### Searching crystals that contain aluminium for a wanted formation energy

Among 10 crystals that contain aluminium, I'm looking for one whose formation energy comes to -0.1886 eV/atom, within 0.0300 eV/atom. Method: PBEsol in VASP, one candidate per run.

For each candidate, the volume per atom from earlier calculations is as follows.

```
candidate,structure,volume per atom (Å³)
LuAl3,Cu3Au type,18.05
NbAlIr2,P4/mmm,14.47
Al7Sb2As2P3,R3m,23.51
BaZrAl6,P4/mmm,20.13
AlIn2Sb3,Cm,32.76
Sc3Al2BN6,Cm,11.95
InAlN2,R3m,12.89
AlIn4SbAs4,Cm,28.34
Al9CuAgIr,P4mm,15.11
Al4Ga3InAs2P6,Pm,21.51
```

The choice leans on earlier results for crystals that contain aluminium, where a larger volume per atom has mostly meant a higher formation energy.

1. I started with Al7Sb2As2P3, which gives a formation energy of -0.3438 eV/atom.
2. The result is below the target, so the next candidate should have a larger volume per atom. AlIn4SbAs4 has 28.34 Å³ and comes out at -0.1961 eV/atom.

This result fits, so this crystal is the answer and the search ends.